This search looks for the strain along [100] under uniaxial stress that gives ZrTi3Nb2N6 (P4/mmm) a volume per atom of 10.57 Å³, with a tolerance of 0.01 Å³. All runs use PET-MAD-S 1.6 in UPET 0.3.1. Runs are available only at 0, +1.5, +3 and +4.5 %.

The first run, at +1.5 %, gives 10.52 Å³. So far the value was too low. The next setting, +4.5 %, lies on the side indicated by the fact that stretching a crystal usually gives it more volume. Its result was 10.63 Å³. By a straight line through the two latest values, the target lies at about +2.9 %. At +3 %, the nearest setting, the result is 10.57 Å³. The target of 10.57 Å³ is met within the tolerance, and the search is complete.